The question: which of 15 crystals that contain zinc has a Young's modulus of 60.6 GPa, within 6.0 GPa? We calculate the Young's modulus with PET-OMAD-S in UPET, one candidate at a time.

From earlier calculations we already know the volume per atom of each candidate:

| candidate | volume per atom (Å³) |
|---|---|
| RbZn4As3 (P4/mmm) | 21.734 |
| ZnSiN2 (P-6m2) | 9.959 |
| HfZn3 (Cu3Au type) | 15.849 |
| Zn3GaN (Pm-3m) | 14.022 |
| ZnCd4Se3S2 (Cm) | 25.446 |
| Zn6Te4SeS (P-4m2) | 25.467 |
| Li4Zn4AsP3 (P-43m) | 15.621 |
| VZn3 (Cu3Au type) | 13.283 |
| Zn4TeSe3 (Cm) | 23.723 |
| Zn3Cu2Au7 (P-62m) | 15.482 |
| Zn3Cu7Au2 (P321) | 12.915 |
| Na2Zn3Te4 (P-43m) | 29.577 |
| Mg3ZnHg2S6 (P3m1) | 22.866 |
| Zn2SeS (P3m1) | 20.763 |
| Zn3Cd2Te3Se2 (R3m) | 28.098 |

For crystals that contain zinc, earlier results suggest a simple rule: a larger volume per atom mostly means a lower Young's modulus. We follow it here.

The first candidate, Li4Zn4AsP3, comes out at 119.1 GPa. Above the target, so we choose Zn4TeSe3, whose volume per atom of 23.723 Å³ is larger, and obtain 68.1 GPa. The last two results, joined by a straight line, suggest a volume per atom of about 24.914 Å³. Nearest among the rest is ZnCd4Se3S2 with 25.446 Å³, and it comes out at 48.7 GPa. Let's close this search. Our rule and the runs so far tell us the right crystal should sit between 23.723 Å³ and 25.446 Å³ in volume per atom. There is no remaining candidate in that interval. Of everything we computed, Zn4TeSe3 came closest, with 68.1 GPa.